**Which strain along [1-100] under uniaxial stress gives Mg4H2O5 (P-3m1) the wanted band gap**

For Mg4H2O5 (P-3m1), the strain along [1-100] under uniaxial stress is sought that brings the band gap to 6.122 eV, within 0.005 eV, using HSE06@PBE calculations in GPAW. All calculations use structures previously relaxed with PBE+D3(BJ). Only the settings 0, +0.5, +1 and +1.5 % can be computed.

Starting at 0 %, the value is 6.155 eV. The opening run, at an extreme setting, gave too high a value. That leaves settings on a single side. Next is +0.5 %, with a result of 6.123 eV. This matches the target within the tolerance. The search ends here, after two runs.